Adjusting the pressure to obtain a given elastic constant C12 in Be (hcp)

At which pressure does the elastic constant C12 of Be (hcp) come to 46.4 GPa, within 0.9 GPa? I answered this with calculations using PET-OMAD-S in UPET 0.3.1. Only 0, 1.5, 3, 4.5 and 6 GPa can be used as settings.

I started at 0 GPa, which gives 39.4 GPa. The value from the first run, taken at an end of the range, was too low. The settings left to try all lie on the same side of it. Of these, 1.5 GPa is next, with a result of 46.3 GPa. This falls within the tolerance, which ends the search after two runs.